**Finding the pressure that gives LiScF4 (R-3m) a set volume per atom**

Which pressure gives LiScF4 (R-3m) a volume per atom of 10.99 Å³, within 0.05 Å³? Each run is a PBE calculation in Quantum ESPRESSO 7.5. Runs are limited to 0, 1.5, 3 and 6 GPa.

Initial setting 0 GPa gives 11.50 Å³.

The value so far is too high. Since pressure lowers the volume per atom, the next setting is 3 GPa, which gives 10.99 Å³. This is within the tolerance, so the search ends.